The goal is a volume per atom of 17.4 Å³ for TaIrGe (half-Heusler), within 0.1 Å³. We look for the biaxial strain in the (110) plane that gives it. The runs use r2SCAN in the unnamed plane-wave code. There are runs at -2, -1, 0, +1 and +2 %. Those are the only settings we can use.

We start at 0 %. The result is 17.9 Å³.

Right now we are too high. From physics, stretching a crystal usually gives it more volume. So the next run should use -2 %. That run gives 17.4 Å³. This is close enough to 17.4 Å³. We are done, after two runs.